This search looks for an isotopically pure lattice thermal conductivity at 300 K of 57 W/(m K), within 2 W/(m K), among 9 crystals of space group Cmc2_1. Each candidate is calculated in turn, using PET-OMat-S in UPET 0.3.1. For all candidates, the mean atomic mass is known in advance:

```
candidate  mean atomic mass (u)
Ag2GeTe3                    112
Si2N2O                       20
Ag2SnTe3                    120
Ag2SiTe3                    104
Al3P2N                       26
Al3PN2                       23
Al2O3                        20
MgZn2S3                      42
MgZn2Te3                     90
```

For crystals of space group Cmc2_1, earlier results link the two properties. Those with a higher mean atomic mass mostly have a lower isotopically pure lattice thermal conductivity at 300 K. The next candidate is chosen on this basis.

First candidate: Al3P2N. Result: 51 W/(m K). Below the target, so we move to a lower mean atomic mass. Si2N2O has 20 u and gives 72 W/(m K). The result is above the target. Next is Al3PN2, whose mean atomic mass is higher, at 23 u. It gives 58 W/(m K). This is the crystal the search looked for.